### A search over crystals that contain gallium for a chosen value of minimum optical phonon frequency

We have 11 crystals that contain gallium and want one with a minimum optical phonon frequency of 114 cm⁻¹, allowing 4 cm⁻¹. Calculations with PET-OMat-S in UPET are made for one candidate at a time. We start from values of bulk modulus that were already calculated for every candidate:

| candidate | structure | bulk modulus (GPa) |
|---|---|---|
| GaFe2Co3 | P4/mmm | 174.4 |
| YAlGa2N4 | Pm | 144.8 |
| Ta6GaPb | Pm-3 | 172.7 |
| Ga2In2Bi3As | Pmm2 | 35.0 |
| Mn6GaSn | P-6m2 | 79.7 |
| GaCo3SnS2 | R-3m | 108.3 |
| GaB2PN2 | I-4m2 | 192.1 |
| Cr3Ga2W3 | Pmm2 | 202.9 |
| Y2GaAg | P4/mmm | 63.3 |
| GaAlSb2 | P2/m | 43.0 |
| Al2Ga2PdGe | R3m | 70.6 |

To choose the next candidate, we use a trend seen in earlier results for crystals that contain gallium: where the bulk modulus is higher, the minimum optical phonon frequency is mostly higher as well. Starting with YAlGa2N4, we obtain 119 cm⁻¹. The value lies above the target. Moving to a lower bulk modulus, we calculate Mn6GaSn, whose bulk modulus is 79.7 GPa, and get 111 cm⁻¹. This is the crystal we were looking for, and the search ends here after two runs.